## On the pressure at which Mo5SiB2 (I4/mcm) attains a set lattice parameter a

The search concerns Mo5SiB2 (I4/mcm): which pressure gives a lattice parameter a of 5.932 Å, within 0.006 Å? It is carried out with PET-OMat-S in UPET. Calculations are possible at 0, 5, 10, 15 and 20 GPa and at no other setting.

At 0 GPa, the first result is 6.044 Å. So far the result is too high. It is known that pressure usually shortens the lattice parameters. The next setting was therefore 5 GPa, which gave 6.009 Å.

A straight line through the two latest results meets the target at about 16.0 GPa. The setting 15 GPa is taken as nearest and gives 5.947 Å. Progress was made in the right direction, but more is needed. A run at 20 GPa gives 5.919 Å. No available setting satisfies the tolerance. 15 GPa and 20 GPa are neighbours whose results enclose 5.932 Å, but neither is close enough. 20 GPa is the closest, with 5.919 Å. Linear interpolation between them gives about 17.7 GPa.